## Memo: which of the crystals that contain aluminium meets the wanted band gap

I want to find which of the 10 crystals that contain aluminium reaches a band gap of 1.174 eV, within 0.200 eV. To answer this I calculate one candidate at a time with PBE in the unnamed plane-wave code.

The table below lists the mean nearest-neighbour distance of each candidate from earlier calculations.

| candidate | mean nearest-neighbour distance (Å) |
|---|---|
| LiAl3 (Cu3Au type) | 2.8461 |
| Al4Ga4Si3GeO20 (P1) | 1.7443 |
| AlGa2Sb3 (Imm2) | 2.6897 |
| Al2Te3 (P6_1) | 2.6357 |
| Ca2Al7GaO14 (P1) | 1.8161 |
| AlInCu2F8 (Immm) | 1.9497 |
| AlAg6Sn (Pmm2) | 2.9022 |
| YScAl2O6 (P-3m1) | 1.9371 |
| Al9Co2 (P2_1/c) | 2.4381 |
| Al2Ga3InN6 (P3m1) | 1.9519 |

Earlier results for crystals that contain aluminium show that those with a larger mean nearest-neighbour distance mostly have a smaller band gap. This relation guides the choice among the candidates.

1. The first calculation, for Al4Ga4Si3GeO20, gives a band gap of 3.530 eV.
2. The value lies above the target, which points to a larger mean nearest-neighbour distance. The next candidate is Al2Te3, with 2.6357 Å, and it yields 1.205 eV.

The result meets the target value 1.174 eV, so this is the crystal I was looking for.